This search targets a density of 5.24 g/cm³ (within 0.01 g/cm³) for Cr3FeO6 (R3) by varying the biaxial strain in the (0001) plane. All runs use PBE in VASP. Calculations were feasible at -3, -2, -1 and 0 % and at no other setting.

I begin at 0 %, where I find 5.18 g/cm³. At this point my result was too low. It is known that stretching a crystal usually lowers its density, so the next setting I chose was −1 %, and it yielded 5.23 g/cm³. The result agrees with 5.24 g/cm³ within the tolerance, which concluded the search. In total I made two runs.